At what strain along [1-100] under uniaxial stress does the mean nearest-neighbour distance of Zn5Ga (P-6m2) come to 2.583 Å, within 0.004 Å? To answer this, we ran calculations with WC in SIESTA at a sequence of settings. The set of settings we were able to run comprises -4.5, -3, -1.5 and 0 % and nothing else.

The search opened with a run at 0 %, which gave 2.655 Å.

Since stretching a crystal usually moves its atoms apart, and the value found so far was too high, the search shifted to -3 %, where the result was 2.609 Å.

From a linear estimate based on the last two runs we expected the target at about -4.7 %, so we ran at -4.5 %, the closest setting available, and obtained 2.581 Å.

The run at -4.5 % gave 2.581 Å, which satisfies the target of 2.583 Å. In total the search took three runs.